# Finding the share of Te replaced by S that gives BeTe (zinc blende) a target longitudinal speed of sound

The aim is to find the share of Te replaced by S at which BeTe (zinc blende) has a longitudinal speed of sound of 5.066 km/s to within 0.200 km/s, using PBEsol in VASP 6.6.1. Calculations can only be run at the following settings: 0, 25, 50, 75 and 100 %.

A first calculation at 0 % yields 4.726 km/s.
The opening run used the end setting and fell short. Only one side of the range is left to try, so the next run uses 25 %, giving 5.201 km/s.
This is close enough to 5.066 km/s, and the search ends after two runs.
Interpolated between the runs, 17.9 % would give 5.066 km/s exactly.